Determination of the biaxial strain in the (0001) plane at which Ta4VN5 (P-6m2) reaches a target strain normal to the plane

This search determines the biaxial strain in the (0001) plane that brings the strain normal to the plane of Ta4VN5 (P-6m2) to -0.47 %, within 0.05 %. Calculations use r2SCAN and are performed in GPAW. Runs are available only at the following settings: -1.6, -0.8, +0.8 and +1.6 %.

The first run is made at -1.6 % and gives 0.54 %. The current result is too high. It is known that a crystal that is stretched in a plane usually gets thinner across it. Accordingly, +0.8 % is chosen next. Result: -0.25 %. Assuming a linear dependence between the last two runs gives +1.47 %. The closest setting available, +1.6 %, yields -0.48 %. The result agrees with the target of -0.47 % within the tolerance. The search is complete after three runs.